At which biaxial strain in the (001) plane does the density of AlGa3Sb3As (Amm2) come to 5.015 g/cm³, within 0.009 g/cm³? Calculations with PBE in GPAW 26.7.0 answer this. Runs are available only at the following settings: -1.2, 0, +1.2 and +2.4 %.

At 0 %, the first result is 4.952 g/cm³. The current value is too low. Since stretching a crystal usually lowers its density, the next run uses −1.2 %. It gives 5.019 g/cm³. The target of 5.015 g/cm³ is met within tolerance, and the search stops here. Interpolated between runs, the value would be exactly 5.015 g/cm³ at roughly −1.13 %.